This search goes through 14 crystals with the zinc-blende structure to find one with a band gap of 1.8 eV within 0.1 eV. The calculations use HSE06 in VASP 6.6.1, one crystal at a time. Structural relaxation had been done separately, with LDA, prior to the calculations reported here. The mean atomic mass of each candidate is already known and is listed in the following table.

```
candidate  mean atomic mass (u)
BiSb                        165
GaAs                         72
AlAs                         51
HgSe                        140
GaP                          50
SiGe                         50
NiO                          37
CdO                          64
AlP                          29
GaN                          42
GaBi                        139
BeSe                         44
ZnTe                         96
HgTe                        164
```

In earlier results for crystals with the zinc-blende structure, crystals with a higher mean atomic mass were mostly found to have a smaller band gap. This is taken into account when selecting the next candidate. The search begins with AlP. Its calculated band gap is 2.3 eV. This is too high, so a crystal with a higher mean atomic mass is next: GaP, whose mean atomic mass is 50 u. It gives 2.2 eV. From a linear estimate through the last two results, the target lies near a mean atomic mass of 134 u. The closest remaining candidate is GaBi, at 139 u, which gives 0.0 eV. Following a straight line through the last two results, the target should lie near a mean atomic mass of 66 u. The closest remaining candidate, CdO at 64 u, gives 1.0 eV. The result lies below the target. We therefore move to a lower mean atomic mass and calculate AlAs (51 u), which yields 2.1 eV. The search was stopped after five runs. Its rule, together with the values obtained, points to a mean atomic mass somewhere between 51 u and 64 u, and no untried candidate lies there. The closest result was the one for AlAs, which gave 2.1 eV.